## Search among crystals that contain germanium for a given maximum zone-centre phonon frequency without LO shift

Candidates are 11 crystals that contain germanium. Want maximum zone-centre phonon frequency without LO shift at 181.7 cm⁻¹, within 30.0 cm⁻¹. r2SCAN in the unnamed code, one at a time. Mean atomic mass for all candidates, known beforehand:

| candidate | mean atomic mass (u) |
|---|---|
| Ge2SnO6 (C2/c) | 40.00 |
| Ca2SiGeO6 (Fm-3m) | 27.69 |
| SiGeSn2O8 (I-4m2) | 38.84 |
| SiGeN2O (Cm) | 28.95 |
| Si2Ge3Sn (I-4m2) | 65.46 |
| TaGe (zinc blende) | 126.79 |
| HfGeO4 (I4_1/a) | 52.52 |
| ZnGeO3 (R3c) | 37.20 |
| GeSnTeSe (R3m) | 99.48 |
| ZrSi5Ge6 (C2) | 55.62 |
| Ge2B13 (R-3m) | 19.05 |

Among crystals that contain germanium, earlier results link a higher mean atomic mass to a lower maximum zone-centre phonon frequency without LO shift in most cases. The choice follows this. SiGeN2O first. Result: 1007.5 cm⁻¹. The value is too high. With a higher mean atomic mass of 99.48 u, GeSnTeSe is next and gives 178.4 cm⁻¹. The crystal we looked for is found. The search ends.